Finding a crystal with the right density of states near the Fermi level among crystals that contain nickel

The task is to pick, from 13 crystals that contain nickel, the one whose density of states near the Fermi level is 0.569 states/eV per atom within 0.040 states/eV per atom. We work through the candidates one by one, using LDA in GPAW 26.7.0.

The table below gives the mean atomic mass of each candidate, which we know beforehand.

```
candidate	structure	mean atomic mass (u)
NiMo2	fluorite	83.53
AlNiCu	half-Heusler	49.74
NiRu7	P4/mmm	95.77
CaNiH3	cubic perovskite	20.36
AlNi	P6/mmm	42.84
LuNi2Sn	Heusler	102.77
NiAg	WC type	83.28
AlCoNiAs	Pmc2_1	54.88
FeNi4PdPt2	Pmmm	98.40
Ni3Ag3Sn2	Pmm2	92.14
NiAs	NiAs type	66.81
Al2Ni	P-3m1	37.55
CaNi2As2	I4/mmm	61.46
```

For crystals that contain nickel, earlier results suggest that a higher mean atomic mass usually goes with a higher density of states near the Fermi level. This helps us decide which candidate to try. To begin, we take AlCoNiAs, which gives 0.314 states/eV per atom. We are below the target, so we go to CaNi2As2, whose mean atomic mass of 61.46 u is higher. This gives 0.465 states/eV per atom. A linear estimate from the last two results suggests a mean atomic mass of about 65.99 u. Among the crystals still left, NiAs is nearest, at 66.81 u. Its result is 0.546 states/eV per atom. This is within the tolerance of the target, so this crystal is the one we were looking for.